For HfNiSi (half-Heusler), the biaxial strain in the (001) plane was varied to bring the maximum zone-centre phonon frequency without LO shift to 304.12 cm⁻¹, within 1.00 cm⁻¹. Each run was a PBE calculation in Quantum ESPRESSO 7.5. Because runs were possible at -2.25, -1.5, -0.75 and 0 % only, the search was restricted to this set of settings.

The search began at 0 %, with a result of 294.60 cm⁻¹. With the first result too low at the outermost setting, only one direction was left to search. I then ran −0.75 %, and it gave 304.12 cm⁻¹. Since this lay within the tolerance, no further runs were needed, and two runs had been made in total.